Finding the strain along [100] under uniaxial stress at which Ba2ZrTiO6 (P4/mmm) reaches the wanted density

We look for the strain along [100] under uniaxial stress at which Ba2ZrTiO6 (P4/mmm) has a density of 6.178 g/cm³, within 0.006 g/cm³. All runs use PBEsol in VASP 6.6.1. Calculations can be run at -2, -1, 0, +1 and +2 % and at no other settings.

At -2 %, the first run gives 6.304 g/cm³.
The value so far is too high. Since stretching a crystal usually lowers its density, the next run used 0 %, which gave 6.242 g/cm³.
By a straight line through the last two points, the target lies near +2.1 %. At +2 %, the closest available, the result is 6.178 g/cm³.
6.178 g/cm³ at +2 % meets the target of 6.178 g/cm³. Total: three runs.